Cd4SeS3 (Cm): the thickness of a film with (010) faces is sought at which the band gap equals 1.942 eV within 0.030 eV. Runs use PBE in VASP 6.6.1. Runs are available only at 4.2, 6.4, 8.5 and 10.6 Å.

At 4.2 Å the result is 2.300 eV. Run one sat at the edge of the available settings and came out too high. With one side left to search, 8.5 Å is next. Result: 1.763 eV. Target between 4.2 Å and 8.5 Å. Intermediate run at 6.4 Å: 1.924 eV. This is within tolerance. The search ends.